This entry searches 13 crystals with the antifluorite structure for a band gap of 2.060 eV within 0.100 eV, calculating one candidate at a time by WC in SIESTA. Known beforehand is the mean atomic mass of each candidate. It is listed here.

| candidate | mean atomic mass (u) |
|---|---|
| Li2S | 15 |
| K2Se | 52 |
| Li2O | 10 |
| Na2O | 21 |
| Cu2Pt | 107 |
| Ti2Ru | 66 |
| Zn2Au | 109 |
| Ti2Ni | 51 |
| Na2Se | 42 |
| Al2Pt | 83 |
| Na2Te | 58 |
| Mg2Sn | 56 |
| Na2S | 26 |

For crystals with the antifluorite structure, earlier results show that a smaller band gap mostly comes with a higher mean atomic mass. This guides my choice among the candidates.

1. A first calculation, for Cu2Pt, gives a band gap of 0.000 eV.
2. To bring the value up I take Ti2Ru, whose mean atomic mass of 66 u is lower. It yields 0.000 eV.
3. Since the result lies below the target, I choose a candidate with a lower mean atomic mass. It is Na2S (26 u), and the result is 2.451 eV.
4. A straight line through the last two results puts the target at a mean atomic mass of about 32 u. Of the candidates left, Na2Se comes nearest with 42 u, and it gives 2.059 eV.

This is the crystal I was looking for.